The pressure is varied until the density of ZnSbAsO (P4/nmm), calculated with PBEsol in VASP, lies within 0.040 g/cm³ of 7.169 g/cm³. Calculations are available only at 0, 3, 6 and 12 GPa.

At 0 GPa, the first run gives 6.911 g/cm³. So far the result is too low, and pressure raises the density. The search therefore continues with 6 GPa, giving 7.377 g/cm³.

A linear estimate from the last two runs puts the target near 3.3 GPa. The closest available setting is 3 GPa, which gives 7.159 g/cm³. This meets the target of 7.169 g/cm³ within the tolerance after three runs.